# Finding the biaxial strain in the (110) plane that sets the strain normal to the plane of AlGa2Sb2N (I-4m2)

The strain normal to the plane of AlGa2Sb2N (I-4m2) should come to -2.3 %, give or take 0.2 %. We vary the biaxial strain in the (110) plane and compute the strain normal to the plane with PBE in SIESTA. Calculations exist for -2, -1, +1 and +2 % and for no other settings.

Starting at +1 % yields -1.1 %. The current value is too high, and a crystal that is stretched in a plane usually gets thinner across it. We therefore try +2 % and get -2.3 %. This meets the target: +2 % gives -2.3 %. The search took two runs.